Using OFR2 in VASP, we will search for the strain along [0001] under uniaxial stress at which the volume per atom of BaSi2 (CdI2 type) comes to 25.13 Å³, allowing a deviation of 0.04 Å³. For this question, the allowed settings are -2.4, -1.2, 0, +1.2 and +2.4 %. A run at any other setting is not possible.

To begin, a run at 0 % yields 24.94 Å³. So far the value is too low. Since stretching a crystal usually gives it more volume, the next setting should lie on the side this points to, so we try +1.2 %. It gives 25.12 Å³. We are now within the tolerance, which ends the search after two runs.